Among 9 crystals of space group Cmce, one with a volume per atom of 14.8 Å³ within 0.9 Å³ is sought. Candidates are calculated one after another using r2SCAN in VASP. Already known for all candidates is the mean atomic mass, shown in the table below.

| candidate | mean atomic mass (u) |
|---|---|
| B | 11 |
| Cl | 35 |
| Ba | 137 |
| Tl | 204 |
| Bi | 209 |
| Cr | 52 |
| Sn | 119 |
| Si | 28 |
| Se2C | 57 |

For crystals of space group Cmce, previous results show a larger volume per atom in most cases where the mean atomic mass is higher. This relation directs the search. The first candidate is Ba, with a volume per atom of 68.5 Å³. A result above the target calls for a crystal with a lower mean atomic mass. The next candidate, B (11 u), gives 6.4 Å³. Following a straight line through the two most recent results leads to a mean atomic mass near 28 u. The next candidate is therefore Si, at 28 u, giving 16.8 Å³. The search ended without a match. The results so far and the rule that guided the search place the wanted crystal at a mean atomic mass between 11 u and 28 u, but none of the untried candidates lies in that range. The closest result was that of Si, at 16.8 Å³.